Goal: the biaxial strain in the (100) plane that brings the mean nearest-neighbour distance of LaYHf2O7 (Imma) to 2.1217 Å, within 0.0005 Å. Each run is a calculation with PBEsol in VASP 6.6.1. For reference, the settings that can be run are -1, -0.5, 0, +0.5 and +1 %. Values in between cannot be computed directly.

I start at 0 %, which gives 2.1179 Å. The value so far is too low. Since stretching a crystal usually moves its atoms apart, the next run moves to +0.5 %, which gives 2.1208 Å. Still short of the target in the same direction. The run at +1 % gives 2.1231 Å. No setting reaches the target of 2.1217 Å within the tolerance. The neighbouring settings +0.5 % and +1 % give results on either side of it, but neither is close enough. The closest is +0.5 %, with 2.1208 Å. A straight line between the two results reaches the target at about +0.70 %.